Matching a required band gap within crystals of three elements

Goal: among 14 crystals of three elements, find one with a band gap of 1.6 eV within 0.1 eV. The band gap is computed with MS2 in GPAW for one candidate after another. Structural relaxation was done separately, with PBE, before the calculations reported here. The mean atomic mass of each candidate is known in advance, as listed here.

| candidate | structure | mean atomic mass (u) |
|---|---|---|
| LaAl2Ge2 | P-3m1 | 67.63 |
| Na3PSe4 | P-42_1c | 51.98 |
| TaNbN2 | P4/mmm | 75.47 |
| Ga4As3P | Amm2 | 66.83 |
| In3AsP2 | P3m1 | 80.22 |
| InAlN2 | R3m | 42.45 |
| In8P3N5 | P3m1 | 67.59 |
| Ga4Ni3Pt | R3 | 81.26 |
| ZrVW | Imma | 108.67 |
| TaNbC2 | R-3m | 74.47 |
| AlGa2N3 | Cm | 34.74 |
| LaYO3 | P3m1 | 55.16 |
| AlInAs2 | P-4m2 | 72.91 |
| Si7Ge4Sn3 | Cm | 60.23 |

Earlier results for crystals of three elements show that those with a higher mean atomic mass mostly have a smaller band gap. This relation guides the choice among the candidates.

First run: In8P3N5, giving 0.0 eV. That is too low, so the next candidate should have a lower mean atomic mass. I chose Na3PSe4, whose mean atomic mass is 51.98 u. It gives 1.6 eV. This crystal meets the criterion, so I stopped after two runs.